Matching the lattice parameter c of Al2InN3 (Cm) to a target through the share of Al replaced by Ga

Using UPET and PET-OMAD-S, we sought the share of Al replaced by Ga at which the lattice parameter c of Al2InN3 (Cm) comes to 7.6625 Å, with a tolerance of 0.0080 Å. No setting other than 0, 25, 50, 75 and 100 % can be run.

The first run, at 25 %, gives 7.6985 Å.

This exceeds the target, but a single run cannot show the direction. At 0 %, the second run yields 7.6640 Å. That is within tolerance, so no further run is needed. The search took two runs.